# Which of the crystals that contain arsenic has the wanted band gap

The task is to find, among 11 crystals that contain arsenic, one with a band gap of 1.160 eV, to within 0.100 eV. Each candidate is calculated separately with mBJ in VASP. Before these calculations, the structures had been relaxed with another method, PBEsol. Each candidate's mean atomic mass is known from the start and appears in the following table.

| candidate | structure | mean atomic mass (u) |
|---|---|---|
| Al5SbAsP3 | Pm | 42.45 |
| SrCd2As2 | P-3m1 | 92.46 |
| AlGaSbAs | Pmm2 | 73.35 |
| BAsO4 | I-4 | 24.95 |
| AlGa3As3P | Pm | 61.49 |
| BAs | wurtzite | 42.87 |
| AlGa2As3 | P6_3mc | 65.20 |
| AlIn2As3 | Cmc2_1 | 80.23 |
| MgZnAs2O7 | C2 | 31.96 |
| Al8Sb3AsP4 | R3m | 48.75 |
| GaBAs2 | R3m | 57.59 |

Within crystals that contain arsenic, the band gap has mostly been smaller where the mean atomic mass is higher, according to earlier results. This rule, limited to crystals that contain arsenic, steers the choice of candidates. The first calculation, for GaBAs2, gives a band gap of 0.789 eV. The value is too low. A lower mean atomic mass should help, so Al8Sb3AsP4 (48.75 u) is next. Its result is 1.216 eV. This is close enough to 1.160 eV, so this crystal is the answer to the search.